Finding the biaxial strain in the (001) plane that gives Cs3ZnBr5 (I4/mcm) the wanted volume per atom

The task is to find out at which biaxial strain in the (001) plane the volume per atom of Cs3ZnBr5 (I4/mcm) equals 36.13 Å³, within 0.08 Å³, using calculations with PBEsol in GPAW 26.7.0. Only the settings -4.5, -3, -1.5 and 0 % can be used for the runs, so we have to pick from this list.

Our first run is at 0 %. It gives 37.85 Å³.

Our result is too high, so we need to move the setting. We know that stretching a crystal usually gives it more volume. That points us to -1.5 %, which gives 37.30 Å³.

Following a straight line through the last two runs, the target should be at about -4.7 %. So we try -4.5 %, the nearest available setting, and get 36.17 Å³.

Good, that lies within the tolerance of the target value. The search ends here.